Using PBEsol in GPAW 26.7.0, we calculate the minimum direct gap of ZrTiS6 (single layer) at several values of the biaxial strain in its plane until it reaches 0.65 eV, within 0.01 eV. Calculations are available only at 0, +1.5, +3 and +4.5 %, so the answer has to be chosen from among these settings.

The first run, at 0 %, gives 0.54 eV. We started at one end of the available settings, and the value there is too low. Only the settings on the opposite side can help, so the next run uses +1.5 % and yields 0.60 eV. A linear estimate based on the last two runs gives about +2.8 %. The nearest possible setting, +3 %, yields 0.65 eV. That is close enough to the target, and the search is complete after three runs.